Target density for Ti5CN4 (R-3m): search over biaxial strain in the (11-20) plane

Goal: a density of 5.637 g/cm³ for Ti5CN4 (R-3m), within 0.010 g/cm³, by varying the biaxial strain in the (11-20) plane. All runs use PBEsol in VASP 6.6.1. Runs are possible only at -3, -2, -1 and 0 %.

At 0 %, the first calculation gives 5.417 g/cm³. With the value too low, the search moves toward -1 % because stretching a crystal usually lowers its density. That run gives 5.492 g/cm³.

A straight line through the last two runs reaches the target at about -2.9 %. The nearest available setting, -3 %, gives 5.644 g/cm³. That is close enough to 5.637 g/cm³, and no further runs are made.